Value of biaxial strain in its plane giving a required band gap for WTe2 (single layer)

At which biaxial strain in its plane does the band gap of WTe2 (single layer) reach 0.91 eV, within 0.02 eV? Calculations with PBEsol in GPAW 26.7.0 answer this. Calculations can be run at 0, +1, +2 and +3 % only.

Starting at +1 % gives 1.11 eV. Too high. With one run the direction is unknown, so a second run is made at 0 %: 1.23 eV. Taking the last two runs as a straight line, the target falls at about +2.7 %. The closest setting available, +3 %, yields 0.91 eV. This meets the target within the tolerance. The search ends after three runs.